This section finds the share of Te replaced by Se at which MgZnTe2 (P3m1) has a density of 4.183 g/cm³, within 0.020 g/cm³. The runs use AM05 in SIESTA 5.4.2. Values can be obtained at 0, 16.7, 66.7, 83.3 and 100 %, but not in between.

Starting at 0 %, the value is 4.638 g/cm³. Too high a result at the end of the range leaves only one direction open. The first run gave such a result. The next run therefore uses 16.7 %. It yields 4.587 g/cm³. The last step went the right way, but not far enough. The next run is at 66.7 %, further on. It gives 4.382 g/cm³.

This is closer, but still short of the target. The next run goes on to 83.3 %. It gives 4.286 g/cm³. The value moved toward the target but did not reach it. So the next run is at 100 %, further along. It gives 4.176 g/cm³. That is within the tolerance, so no further run is needed. Between the runs, an interpolation gives 98.9 % as the setting for exactly 4.183 g/cm³.